At which share of Ge replaced by Si does the band gap of AlGaGeO5 (Pc) come to 3.6 eV, within 0.1 eV? Calculations with PBEsol in SIESTA 5.4.2 answer this. The structures used here come from an earlier relaxation with PBE. Runs are available only at the following settings: 0, 25, 50, 75 and 100 %.

Starting at 25 %, the calculation gives 2.9 eV.

The value is below the target, and a single run cannot tell the direction. A second run at 50 % gives 3.2 eV.

A straight line through the last two runs reaches the target at about 83 %. The nearest available setting is 75 %, which gives 3.4 eV.

Going the same way a bit further, the run at 100 % gives 3.7 eV.

The result lies within the tolerance, and the search is finished.

To hit 3.6 eV exactly, interpolation between the runs gives a setting of about 91.7 %.